### A search among films with (010) faces that contain germanium for a given density of states near the Fermi level

It is asked which of 10 films with (010) faces that contain germanium has a density of states near the Fermi level of 0.406 states/eV per atom, within 0.010 states/eV per atom. The density of states near the Fermi level is calculated with PBEsol in VASP 6.6.1 for one candidate at a time. Values of the mean nearest-neighbour distance are available from earlier calculations for all candidates and are summarised in the following table.

| candidate | crystal structure | film | mean nearest-neighbour distance (Å) |
|---|---|---|---|
| VWSi3Ge(010) | Amm2 | 4.5 Å | 2.485 |
| Pd2SiGe(010) | P2_1/m | 6.9 Å | 2.396 |
| W2Si3Ge(010) | Amm2 | 6.9 Å | 2.533 |
| Pt4Si2GeSn(010) | – | 12 Å, Sn at the surface | 2.425 |
| PdPtSiGe(010) | P2_1/m | 7.2 Å | 2.407 |
| Ba2Si3Ge(010) | Imm2 | 4.7 Å | 2.655 |
| NiPdSiGe(010) | Pmc2_1 | 17.7 Å | 2.351 |
| NiPtGe2(010) | P2_1/m | 5.4 Å | 2.357 |
| W3Si4Ge2(010) | Fmm2 | 13.8 Å | 2.554 |
| Ta2Si3Ge(010) | Amm2 | 4.6 Å | 2.557 |

The choice is guided by a trend seen in earlier results for films with (010) faces that contain germanium: among them, a larger mean nearest-neighbour distance mostly goes with a higher density of states near the Fermi level.

As the first candidate, Pd2SiGe(010) is taken. Its density of states near the Fermi level comes out as 0.356 states/eV per atom. The value is too low. The next candidate is therefore Pt4Si2GeSn(010), whose mean nearest-neighbour distance is larger, at 2.425 Å, and for which 0.414 states/eV per atom is obtained. With this, the crystal that was sought has been found.